Calculations with PBEsol in Quantum ESPRESSO are used to find out at which pressure the bulk modulus of Mg2Si (antifluorite) equals 71.8 GPa, within 1.0 GPa. Only the following settings are available for runs: 0, 2, 4 and 6 GPa.

We begin at 0 GPa and obtain 56.2 GPa. An initial calculation at the limit of the range gave a value below the target. Only settings in one direction are therefore left, and 2 GPa follows with 64.2 GPa. The linear estimate from the last two runs is about 3.9 GPa. The nearest setting we can use is 4 GPa, and it yields 71.8 GPa. We have reached the target of 71.8 GPa within the tolerance, which ends the search.

It helps to see all the runs together. The table gives them in the order in which they were done.

```
pressure (GPa)  bulk modulus (GPa)
0                             56.2
2                             64.2
4                             71.8
```